To find the biaxial strain in the (0001) plane that brings the mean nearest-neighbour distance of Ti5Al2C3 (R-3m) to 2.244 Å (within 0.002 Å), a series of r2SCAN calculations was run in VASP. Only the following settings can be checked: -1.5, 0, +1.5 and +3 %.

A first calculation at 0 % returns 2.258 Å. Current result: too high. It is known that stretching a crystal usually moves its atoms apart. That points to -1.5 %, which gives 2.244 Å. The result meets the target (2.244 Å) within tolerance. Search complete.